### Finding the pressure at which MgGeO3 (P4mm) reaches a target lattice parameter c

Target: a lattice parameter c of 4.661 Å for MgGeO3 (P4mm), with a tolerance of 0.002 Å. We vary the pressure and calculate each case with PBE+D3(BJ) in GPAW. Only 0, 0.5, 1 and 1.5 GPa are possible settings for a run here.

We start at 0 GPa and get 4.685 Å. The current value is too high, and pressure usually shortens the lattice parameters. So the next run uses 0.5 GPa. The result is 4.674 Å. A linear estimate through the last two runs points to about 1.09 GPa. We run the nearest setting, 1 GPa, and obtain 4.662 Å. The result matches 4.661 Å within the tolerance, which ends the search after three runs.

Laid out in one table, in the order they were done, the runs look like this:

| pressure (GPa) | c (Å) |
|---|---|
| 0 | 4.685 |
| 0.5 | 4.674 |
| 1 | 4.662 |